**Finding the thickness of a film with (110) faces that gives InAs (zinc blende) a target ionisation energy**

At which thickness of a film with (110) faces does the ionisation energy of InAs (zinc blende) reach 5.16 eV, within 0.01 eV? Calculations with LDA in CP2K answer this. Runs are possible at 4.3, 6.5, 8.6 and 10.8 Å and at no other setting.

A first run is made at 6.5 Å, and it gives 4.98 eV.

The value is below the target. With only one run, the direction is not yet known, so we try 4.3 Å as well and obtain 5.16 eV. That result is close enough to 5.16 eV, and the search stops after two runs.